The goal is a maximum atomic spin moment of 2.973 μB, within 0.003 μB, for MnPtS4 (single layer). The setting to adjust is the share of S replaced by Se, and each run uses WC in GPAW. Before these calculations, the structures had been relaxed with another method, PBE. The settings that can be run are 0, 25, 50, 75 and 100 %, and nothing in between.

At 25 %, the first run gives 2.938 μB. The value is too low. One run alone does not tell the direction, so we try 50 % next and get 2.975 μB. The target of 2.973 μB is now met within the tolerance, and the search is complete.